Calculations with LDA in CP2K 2026.2 are used to find, among 10 gallium-doped crystals that contain germanium, one whose substitution energy equals 0.220 eV within 0.040 eV. One candidate is calculated at a time. The table below lists, for each candidate, the change in volume per atom obtained in earlier calculations.

```
candidate    crystal structure                      defect  change in volume (%)
GeSb2Te2Se2                R3m  Ga-doped, cell of 28 atoms                -0.517
Ge2As2Te5                P-3m1  Ga-doped, cell of 36 atoms                -1.012
GeBi2Te4                  R-3m  Ga-doped, cell of 28 atoms                -0.659
Ge7Sn                       Cm  Ga-doped, cell of 32 atoms                -1.708
GeSn               zinc blende  Ga-doped, cell of 32 atoms                -1.408
SiGe                     I-4m2  Ga-doped, cell of 30 atoms                 0.482
Ge4SnC                    P3m1  Ga-doped, cell of 24 atoms                -2.562
Si7Ge                   P2_1/m  Ga-doped, cell of 32 atoms                 0.427
SiGe5                     C2/m  Ga-doped, cell of 24 atoms                 0.169
SiGeO4                    Cmmm  Ga-doped, cell of 24 atoms                 3.590
```

The choice of candidate is guided by earlier results for gallium-doped crystals that contain germanium: where the change in volume per atom is larger, the substitution energy is mostly higher as well.

1. The first calculation, for Ga-doped GeBi2Te4, yields -0.155 eV.
2. Too low, so the search moves to a larger change in volume per atom. Ga-doped GeSb2Te2Se2, with -0.517 %, gives -0.165 eV.
3. The result for Ga-doped GeSb2Te2Se2 moved away from the target, contrary to the rule of thumb. The change in volume per atom therefore does not determine the outcome alone. Since the result is below target, Ga-doped SiGe5 is chosen for its larger change in volume per atom of 0.169 %. It gives 0.243 eV.

This value lies within the tolerance, which identifies the crystal sought. The search stops after three runs.